We wish to determine the pressure that brings the density of WTeSe3O3 (Cmm2) to 4.85 g/cm³, to within 0.03 g/cm³. The calculations are made in UPET with PET-OMAD-S. Only the settings 0, 1, 2 and 3 GPa are available for the calculations.

To begin with, we try 0 GPa, and the result is 4.67 g/cm³.

Our result is too low, and we use what is known to decide the next step. As pressure raises the density, the appropriate setting is 2 GPa. With it we obtain 5.01 g/cm³.

The last two runs define a straight line, which crosses the target at approximately 1.1 GPa. At the nearest available setting, 1 GPa, we obtain 4.86 g/cm³.

This is within the tolerance of the target, so the search ends here after three runs.